Question: which of the 13 crystals that contain zirconium reaches a longitudinal speed of sound of 7.564 km/s, within 0.100 km/s? It is answered by calculating one candidate at a time with MACE-MPA-0 in MACE 0.3.16. From earlier calculations, the candidates have the volumes per atom shown in the table.

| candidate | structure | volume per atom (Å³) |
|---|---|---|
| Zr2HfTi3N6 | Cm | 10.9 |
| ZrTiGe | P-62m | 18.0 |
| ZrNbWC3 | P3m1 | 11.5 |
| ZrTiSn2O6 | R3m | 14.4 |
| Ba2ZrHfO6 | Fm-3m | 15.1 |
| ZrNbSi2O8 | I-4m2 | 11.1 |
| ZrIr2MoSi2 | Pmc2_1 | 15.1 |
| Zr5SnN8 | R-3m | 13.8 |
| ZrHfTiN3 | P3m1 | 11.2 |
| ZrTi5N6 | C2/m | 10.1 |
| Zr3HfSi4 | Pm | 17.4 |
| ZrHf6TaN8 | Fmm2 | 11.6 |
| KScZr2O6 | Amm2 | 14.8 |

Earlier results for crystals that contain zirconium show that those with a larger volume per atom mostly have a lower longitudinal speed of sound. This guides the choice of the next candidate. Candidate one, ZrTi5N6, has a longitudinal speed of sound of 8.784 km/s. Since the value is too high, the search moves to a larger volume per atom. The choice is Zr5SnN8 (13.8 Å³), which gives 6.215 km/s. Next comes ZrHf6TaN8, whose volume per atom of 11.6 Å³ is nearest to 11.9 Å³, where a straight line through the last two results reaches the target. It gives 6.009 km/s. With ZrHf6TaN8, the result moved away from the target, which the rule of thumb did not predict. Volume per atom is not everything, and the search continues. To bring the value up, Zr2HfTi3N6 is taken next, since its volume per atom is smaller (10.9 Å³). The result is 7.584 km/s. Since this result meets the target within the tolerance, this crystal is the answer.